# Crystals of space group P-31m screened by Young's modulus

Aim: to find which of 8 crystals of space group P-31m has a Young's modulus of 106 GPa, within 20 GPa. The Young's modulus is calculated with MACE-MPA-0 in MACE 0.3.16, one candidate at a time. Values of volume per atom from earlier calculations are given for all candidates in the table below.

| candidate | volume per atom (Å³) |
|---|---|
| PbAs2O6 | 13.33 |
| AlGaCu2O4 | 10.87 |
| AlIn5Ag6O12 | 14.73 |
| HfW5N6 | 10.27 |
| BaNb2O6 | 16.35 |
| Ni2Ir7 | 13.85 |
| TiCr2Mo3N6 | 9.45 |
| Li3AlGa2O6 | 9.07 |

Earlier work on crystals of space group P-31m shows that a larger volume per atom is mostly found together with a lower Young's modulus, and this is used to direct the search. PbAs2O6 is calculated first, giving a Young's modulus of 135 GPa. Too high. Moving to a larger volume per atom, the search takes Ni2Ir7, whose volume per atom is 13.85 Å³, and obtains 448 GPa. The outcome for Ni2Ir7 runs counter to the expected tendency. Clearly more than the volume per atom matters here. The search is continued. Since the value lies above the target, BaNb2O6 is chosen for its larger volume per atom of 16.35 Å³. Its result is 91 GPa. This crystal meets the target of 106 GPa, which concludes the search after three runs.